Search over pressure for a wanted lattice parameter c of Ti2AlC (P6_3/mmc)

Runs with SevenNet-0 in SevenNet were made to find the pressure at which Ti2AlC (P6_3/mmc) had a lattice parameter c of 13.3896 Å, within 0.0400 Å. Only the settings 0, 5, 10 and 15 GPa were available for the runs.

At 10 GPa, the first run gave 13.3202 Å. Because pressure usually shortens the lattice parameters, a result that was too low indicated which side to search next. The workflow ran 5 GPa and obtained 13.5055 Å. No setting satisfied the tolerance. The results for the neighbouring settings 5 GPa and 10 GPa enclosed the target of 13.3896 Å, and the closer one was for 10 GPa, at 13.3202 Å. A straight line through both results crossed the target at about 8.1 GPa.